### Finding the biaxial strain in the (0001) plane that gives YHSe (P-6m2) a target density

A density of 5.43 g/cm³, within 0.01 g/cm³, is targeted for YHSe (P-6m2) by varying the biaxial strain in the (0001) plane. All runs were made in GPAW with revPBE. Runs can only be performed at the following settings: 0, +0.5, +1 and +1.5 %.

A first calculation was made at 0 %, giving 5.52 g/cm³. The value so far is too high. Since stretching a crystal usually lowers its density, the next run uses +0.5 %, which gives 5.47 g/cm³.

A straight line through the last two runs reaches the target at about +0.90 %. The nearest available setting is +1 %, which gives 5.43 g/cm³. The target of 5.43 g/cm³ is thus met within tolerance, and the search stops here.

The table below lists every run mentioned above, in the sequence in which the runs were made.

| strain (%) | density (g/cm³) |
|---|---|
| 0 | 5.52 |
| 0.5 | 5.47 |
| 1 | 5.43 |